Which pressure gives Hg2TeSe (R3m) the right lattice parameter c

Here we're looking for the pressure that gives Hg2TeSe (R3m) a lattice parameter c of 21.545 Å, within 0.030 Å. The calculations are done with Stillinger-Weber in LAMMPS. Keep in mind that the choices are 0, 1.5, 3 and 6 GPa. We can't do a run at any other setting.

At 3 GPa, the result is 21.358 Å. The value so far is too low, and we know that pressure usually shortens the lattice parameters. That points us to 1.5 GPa, which gives 21.539 Å. That's within the tolerance of the target, so we can stop here.